The question is at what pressure the density of SrBi (Cmcm) reaches 7.2 g/cm³, to within 0.1 g/cm³. It is answered by calculations with PET-OMAD-S in UPET. We can run at 0, 1.5, 3 and 6 GPa and at no other settings.

Starting at 0 GPa, the result is 6.9 g/cm³. Because pressure raises the density, and the current value is too low, 1.5 GPa is the setting to try next. It gives 7.2 g/cm³. That is near enough to 7.2 g/cm³. Search finished after two runs.